### Tuning the lattice parameter a of TaNbO4 (Cmmm) by pressure

Goal: find the pressure at which the lattice parameter a of TaNbO4 (Cmmm) reaches 6.907 Å, within 0.006 Å. Calculated with AM05 in SIESTA. The available settings are 0, 4, 8 and 12 GPa. Nothing in between can be run.

Started at 12 GPa. Result: 6.889 Å.

So far the value is too low. We know that pressure usually shortens the lattice parameters. That points to 4 GPa, which gives 6.948 Å.

By a straight line through the last two points, the target lies at about 9.6 GPa. The run at 8 GPa, the closest setting available, gives 6.918 Å.

8 GPa and 12 GPa are neighbours, and the target of 6.907 Å falls between their results. Neither is close enough. The search ends without a match. Best is 8 GPa, at 6.918 Å. Linear interpolation gives about 9.5 GPa for the target.

Run list, oldest first:

```
pressure (GPa),a (Å)
12,6.889
4,6.948
8,6.918
```